# Determination of the pressure at which Na2PtO6 (R-3) attains a specified minimum direct gap

The task is to find the pressure at which Na2PtO6 (R-3) has a minimum direct gap of 3.368 eV, to within 0.020 eV. The answer is sought through HSE06@PBE calculations in GPAW 26.7.0. Structural relaxation had been carried out earlier with PBE. The settings open to calculation are restricted to 0, 1.5, 3 and 6 GPa.

The first calculation, at 0 GPa, yields 3.144 eV. The search began at the end of the range. That first value was too low. So the remaining settings all lie on one side. Next comes 3 GPa, which gives 3.374 eV. This falls within the tolerance of the target, so the search ends.